Which of these 10 elemental crystals has a Young's modulus of 53 GPa, within 10 GPa? The Young's modulus is calculated with optB86b-vdW in VASP 6.6.1, one candidate at a time.

Earlier calculations already give the mean nearest-neighbour distance for every candidate, as listed here.

```
candidate  structure  mean nearest-neighbour distance (Å)
Mo               bcc                                2.724
Na               bcc                                3.619
Si           diamond                                2.362
Ge           diamond                                2.496
Ge          P6_3/mmc                                2.491
Ru               fcc                                2.680
Nb               bcc                                2.861
Sn           diamond                                2.856
Au               fcc                                2.914
Pd               hcp                                2.739
```

As a guide, earlier results show that elemental crystals with a larger mean nearest-neighbour distance mostly have a lower Young's modulus.

Starting with Ge (diamond), the calculation gives 102 GPa.

That is above the target. Next comes Ru, with a larger mean nearest-neighbour distance of 2.680 Å, and it gives 476 GPa.

This does not follow the rule of thumb: Ru moves away from the target. Other factors besides the mean nearest-neighbour distance play a part, so more candidates are tried. Since the result is above the target, a crystal with a larger mean nearest-neighbour distance comes next. Au, at 2.914 Å, gives 62 GPa.

That matches 53 GPa within the tolerance, so this crystal is the one sought, found after three runs.